**Target effective electron mass search in crystals of two elements**

Goal: among 9 crystals of two elements, find one with an effective electron mass of 0.603 mₑ within 0.020 mₑ. Each candidate is calculated in turn with LDA (VWN) using FLEUR MaX-R8.1. Before the calculations, each structure was relaxed with PBEsol.

From earlier calculations, each candidate has a known band gap:

```
candidate          band gap (eV)
HfO2 (I4_1/amd)              4.3
BeO (wurtzite)               7.6
GaP (zinc blende)            1.4
BeSe (wurtzite)              3.1
GaN (wurtzite)               1.9
LiF (rock salt)              9.0
MgS (rock salt)              2.6
BeS (wurtzite)               3.4
SnC (zinc blende)            0.8
```

The choice is guided by earlier results for crystals of two elements: where the band gap is larger, the effective electron mass is mostly larger too.

1. A first calculation, for BeS, returns 0.414 mₑ.
2. That is too low, so a crystal with a larger band gap is next: BeO, whose band gap is 7.6 eV. It gives 0.616 mₑ.

That matches the target of 0.603 mₑ, so this is the crystal the search was looking for. Total: two runs.